Runs with r2SCAN in the unnamed code are used to find a crystal with a bulk modulus of 33 GPa, within 8 GPa. There are 15 crystals of two elements to choose from, and they are calculated one at a time.

Earlier calculations give the volume per atom for every candidate. They are listed below.

```
candidate,structure,volume per atom (Å³)
MoO3,ReO3 type,13.6
NbMo,P2_1/m,16.7
LaAs,rock salt,29.8
TiCo,CsCl type,13.3
AuPt,CsCl type,16.4
CdS,wurtzite,25.4
Pd3Mo,I4/mmm,14.8
In3Pb,Cmmm,27.6
NiB,Cmcm,7.9
AlRh,NiAs type,13.9
AlB2,P6/mmm,8.4
ThPt2,cubic Laves,19.8
LuAu,CsCl type,21.5
SnSe,P4_2/mmc,30.2
ScS,NiAs type,18.0
```

For crystals of two elements, earlier results link volume per atom and bulk modulus. A higher value of one mostly comes with a lower value of the other. The choice of candidates follows this. Candidate 1 is LaAs, with a bulk modulus of 70 GPa. The result is too high. So the search turns to a larger volume per atom. The choice is SnSe, at 30.2 Å³. Its result is 35 GPa. This value is close enough to the target. No further crystal is checked.